## Volume per atom of TiAl2NiCu4 (Pmmm) as a function of biaxial strain in the (010) plane

The biaxial strain in the (010) plane is sought at which the volume per atom of TiAl2NiCu4 (Pmmm) comes to 12.471 Å³, within 0.030 Å³. The volume per atom is calculated with r2SCAN in the unnamed code. Only the settings -2, -1, 0, +1 and +2 % are available for calculation.

Run 1 (0 %): 12.691 Å³. It is known that stretching a crystal usually gives it more volume. With the value too high, the search moves to −2 %, which gives 12.463 Å³. The result lies within the tolerance around the target 12.471 Å³. The search stops after two runs.